Find the biaxial strain in the (001) plane for which the mean nearest-neighbour distance of Si3Ge2Sn (Imm2) is 2.4492 Å, to within 0.0030 Å. The mean nearest-neighbour distance comes from r2SCAN calculations in GPAW. The available settings are -2.4, -1.2, 0, +1.2 and +2.4 %. There are no runs at any other setting.

First run, at -1.2 %: 2.4252 Å. The value so far is too low. Since stretching a crystal usually moves its atoms apart, the next setting to try is 0 %, on the side that this points to. It gives 2.4383 Å. Draw a straight line through the last two points: it hits the target near +1.0 %. We take +1.2 %, the closest setting, and get 2.4512 Å. That meets the target of 2.4492 Å within the tolerance, which ends the search.